### Adjustment of biaxial strain in the (0001) plane to meet a density specification for YAlN2 (P3m1)

Target: a density of 4.351 g/cm³ for YAlN2 (P3m1), within 0.008 g/cm³. The setting varied is biaxial strain in the (0001) plane, and the density is calculated with PBEsol using GPAW. Runs are available only at -2.4, -1.6, -0.8 and 0 %.

The first run, at -0.8 %, gives 4.299 g/cm³.

The value so far is too low. Since stretching a crystal usually lowers its density, the next run moves to -1.6 %, which gives 4.333 g/cm³.

Not far enough yet. At -2.4 %, one step further, the result is 4.371 g/cm³.

For the neighbouring settings -2.4 % and -1.6 %, the results sit on either side of 4.351 g/cm³, but neither lies within tolerance. The search closes here without a match. Nearest is -1.6 % at 4.333 g/cm³, and linear interpolation suggests about -1.98 %.